We ask at which pressure the change in volume per atom of BAs (zinc blende) reaches -6.42 %, within 0.20 %, and answer this with calculations using GFN1-xTB in tblite 0.8.0. Only the settings 3, 6, 9 and 12 GPa enter the calculations, so the answer must come from among them.

At 6 GPa, the first calculation yields -3.45 %. The first value is too high, but the way down is not yet clear. A run at 9 GPa gives -4.93 %.

Drawing a straight line through the two latest results puts the target near 12.0 GPa. At 12 GPa, the closest setting on offer, the result is -6.29 %. With -6.29 % at 12 GPa, the search reaches its target of -6.42 % after three runs.